This section determines the pressure for which Li4SiSnP4 (Amm2) attains a volume per atom of 15.086 Å³, to within 0.100 Å³, using PBEsol calculations in GPAW 26.7.0. Runs can be carried out only at 0, 3, 6 and 12 GPa, so the answer has to be found among these settings.

The initial run is made at 0 GPa and gives 18.023 Å³. Pressure lowers the volume per atom, as is known from physics. With the current value too high, this fixes the side on which the next setting lies, and 3 GPa was therefore run. Its result was 16.860 Å³. The last two runs define a straight line that crosses the target at about 7.6 GPa. Of the available settings, 6 GPa is closest, and it yields 16.140 Å³. A straight line through the last two results reaches the target at about 10.4 GPa. The nearest available setting is 12 GPa, which gives 15.053 Å³. This result lies close enough to the target, so no further runs are needed.